Target: a net spin moment per atom of 0.559 μB, within 0.050 μB, among 11 crystals of space group P-3m1. Candidates are computed in turn with PBE in CP2K. Earlier calculations give the volume per atom of each candidate:

| candidate | volume per atom (Å³) |
|---|---|
| ScAl2FeO6 | 10.34 |
| ScTiAl2O6 | 10.36 |
| LuScMn2O6 | 11.87 |
| HfCrN2 | 10.68 |
| MnCdS2 | 19.51 |
| TiAl2Co3 | 12.02 |
| MnCdTe2 | 27.09 |
| NiPt | 13.77 |
| YScMn2O6 | 12.06 |
| Ni2Ag3 | 16.68 |
| MnCdSe2 | 22.36 |

Earlier results for crystals of space group P-3m1 show that a larger volume per atom mostly goes with a larger net spin moment per atom, which guides the choice.

1. MnCdSe2 comes first. Its net spin moment per atom is 1.250 μB.
2. This is too high. The next candidate should have a smaller volume per atom. NiPt, at 13.77 Å³, gives 0.537 μB.

The result meets the target of 0.559 μB, which ends the search with this crystal.